This memo sets out a search among 12 crystals of space group P2/m for an effective electron mass of 0.206 mₑ within 0.020 mₑ, calculating one candidate at a time with r2SCAN in VASP 6.6.1.

The band gap of each candidate is known from earlier calculations and is listed below.

```
candidate   band gap (eV)
Sc2AlGa3N6           1.10
Mg2ZnCd3O6           0.78
CsKPtC2              0.78
Sc5InN6              0.92
ZrHf2TiO8            2.72
Y6ScInN8             0.91
ScInCu2O4            1.66
MgZn4CdO6            1.27
YSc4InN6             0.92
Y6ScBN8              0.74
BaSnF6               1.85
ScCdS2Cl             1.58
```

Among crystals of space group P2/m, a larger band gap has generally gone with a larger effective electron mass in earlier results, and the search is steered accordingly.

We began with Y6ScInN8, which gives 0.277 mₑ.

The value exceeds the target. We therefore moved to Mg2ZnCd3O6, whose band gap is smaller at 0.78 eV, and obtained 0.214 mₑ.

This is the crystal sought, and the search ends after two runs.